**Which of the crystals of space group R-3m reaches the target maximum zone-centre phonon frequency without LO shift**

Which of 12 crystals of space group R-3m reaches a maximum zone-centre phonon frequency without LO shift of 196.78 cm⁻¹ within 20.00 cm⁻¹? We answer this by calculating each candidate in turn with rev-vdW-DF2 in CP2K.

The following table collects the volume per atom of the candidates, taken from earlier calculations.

| candidate | volume per atom (Å³) |
|---|---|
| Ge2SeS | 21.805 |
| LuAgO2 | 15.737 |
| Bi2Te2S | 32.711 |
| Sc2Te2Se | 27.630 |
| CsSr4 | 60.217 |
| Bi2S3 | 26.423 |
| InAlN2 | 10.771 |
| Bi2TeS2 | 29.325 |
| NbSe2 | 22.534 |
| Bi2Se3 | 29.718 |
| GaAlN2 | 9.107 |
| Bi2Te3 | 36.028 |

The search draws on earlier results for crystals of space group R-3m, in which the maximum zone-centre phonon frequency without LO shift is mostly lower where the volume per atom is larger.

1. The search starts with LuAgO2 and yields 617.45 cm⁻¹.
2. Since the value lies above the target, we choose a larger volume per atom and calculate Bi2Te3 (36.028 Å³), which gives 138.44 cm⁻¹.
3. A linear estimate from the last two results suggests a volume per atom of about 33.557 Å³. Among those left, Bi2Te2S is closest with 32.711 Å³. Its result is 190.50 cm⁻¹.

The search therefore ends with this crystal after three runs.